Take In2AsN (R3m). We change its biaxial strain in the (11-20) plane until the density is 5.799 g/cm³, within 0.006 g/cm³. The calculations are PBE, done in SIESTA 5.4.2. There are runs at -0.5, 0, +0.5 and +1 %. Those are the only settings we can use.

At 0 %, the first run gives 5.787 g/cm³.

The value came out too low. What we know is that stretching a crystal usually lowers its density. So -0.5 % is the sensible next step. It gives 5.819 g/cm³.

The search ends without a match. The results for -0.5 % and 0 % lie on either side of 5.799 g/cm³. These settings are neighbours, and neither is within the tolerance. 0 % is closest, with 5.787 g/cm³. Between them, a straight line crosses the target at about -0.19 %.